### Finding the pressure that gives Fe5Ni2Pt3 (P4/mmm) a chosen mean nearest-neighbour distance

We want to find the pressure at which Fe5Ni2Pt3 (P4/mmm) has a mean nearest-neighbour distance of 2.506 Å, within 0.002 Å. To find it, we use calculations with PBEsol, carried out in VASP. Calculations are available only at the following settings: 0, 2.5, 5 and 10 GPa.

Our starting point is 0 GPa, which gives 2.543 Å.

The value so far is too high. Since pressure usually brings the atoms closer together, the next setting should lie on the side this indicates, so we try 5 GPa. It gives 2.523 Å.

A straight line through the last two runs reaches the target at about 9.3 GPa. The nearest available setting is 10 GPa, which gives 2.505 Å.

This is within the tolerance of the target, so the search ends here.